**Finding a crystal with a set mean nearest-neighbour distance among crystals that contain carbon**

I search 9 crystals that contain carbon for a mean nearest-neighbour distance of 2.2204 Å ± 0.0300 Å, calculating one candidate after another with BEEF-vdW in VASP 6.6.1.

Known values of the mean atomic mass for the candidates:

| candidate | structure | mean atomic mass (u) |
|---|---|---|
| Ti4C3O | R-3m | 30.4 |
| CdCN2 | R-3m | 38.1 |
| Ti4C3N | Pm-3m | 30.2 |
| Na2CO3 | P6_3/mmc | 17.7 |
| TiTaAlC | P6_3mc | 67.0 |
| Hf2TiC3 | I4/mmm | 73.5 |
| CO2 | Pbcn | 14.7 |
| NbSiC2 | P6_3mc | 36.3 |
| V3CN2 | Immm | 32.1 |

For crystals that contain carbon, earlier results show mean atomic mass and mean nearest-neighbour distance mostly rising together: a higher mean atomic mass usually means a larger mean nearest-neighbour distance. I pick candidates accordingly. My first run is for V3CN2. The mean nearest-neighbour distance is 2.0376 Å. Below the target, so the next candidate should have a higher mean atomic mass. NbSiC2, at 36.3 u, gives 1.9647 Å. NbSiC2 moved the result further from the target, so the mean atomic mass alone is not a reliable guide. Since the value falls short, I move to a higher mean atomic mass and choose CdCN2 (38.1 u). The result is 1.5320 Å. For CdCN2, the value went the wrong way, which shows that the mean atomic mass is only part of the picture. Since the value falls short, I move to a higher mean atomic mass and choose Hf2TiC3 (73.5 u). The result is 2.2285 Å. This is the crystal I was looking for, so the search ends here.